**Finding a target band gap among crystals that contain titanium**

Candidates are 11 crystals that contain titanium. Want band gap at 1.80 eV, within 0.10 eV. optB88-vdW in SIESTA 5.4.2, one at a time. Below is the formation energy for every candidate, taken from earlier calculations.

```
candidate,structure,formation energy (eV/atom)
ZrHfTi2O8,P-1,-3.610
Ba2TiSnO6,P4mm,-3.039
Sr2TiSnO6,I4/m,-3.053
Ti3NbSi2C2,Pmm2,-0.334
Ba2TiPbO6,P4mm,-2.772
TiC2O6,C222,-1.658
Sr3Ti2SnO9,P4/mmm,-3.221
TiSi,Cmmm,-0.475
BaSrTi2O6,Fm-3m,-3.602
TiTeSe,P-6m2,-0.851
Ti3ReSe3S5,P3m1,-1.147
```

We pick using a trend seen before in crystals that contain titanium. Those with a higher formation energy mostly have a smaller band gap. The trend is not assumed beyond crystals that contain titanium.

Run 1 is Ba2TiPbO6. Its band gap comes out at 0.53 eV. Under target, so lower formation energy next. Candidate ZrHfTi2O8, formation energy -3.610 eV/atom. Result: 2.10 eV. Linear estimate: formation energy near -3.450 eV/atom. Nearest remaining candidate is BaSrTi2O6, at -3.602 eV/atom. Got 1.78 eV. This crystal is the one we wanted. Search done after three runs.